# Which of the crystals of space group P3m1 that contain nitrogen has the wanted lattice parameter a

This search goes through 14 crystals of space group P3m1 that contain nitrogen for a lattice parameter a of 2.909 Å, within 0.030 Å. r2SCAN+rVV10 calculations in VASP 6.6.1 treat one candidate at a time.

Known mean atomic mass of the candidates:

| candidate | mean atomic mass (u) |
|---|---|
| GaInN2 | 53.14 |
| Al2PN | 24.74 |
| AlB5P2N4 | 16.58 |
| ZrHf2C2N | 81.04 |
| Ga3B3SbN5 | 36.12 |
| TiNbCN | 41.70 |
| Ga3B3PN5 | 28.55 |
| In3B3PN5 | 39.82 |
| Al3B3P2N4 | 19.28 |
| AlGa2SbN2 | 52.70 |
| CrMoCN | 43.49 |
| ScAlInN3 | 38.13 |
| Al3B3PN5 | 17.87 |
| HgSiAsN | 79.40 |

In earlier results for crystals of space group P3m1 that contain nitrogen, mean atomic mass and lattice parameter a mostly rise together. A candidate with a higher mean atomic mass is therefore expected to have a larger lattice parameter a.

Starting with HgSiAsN gives 3.698 Å. The last result is too high. A lower mean atomic mass points to Al3B3P2N4 (19.28 u), which gives 2.901 Å. The result lies within the tolerance, so this is the crystal being sought.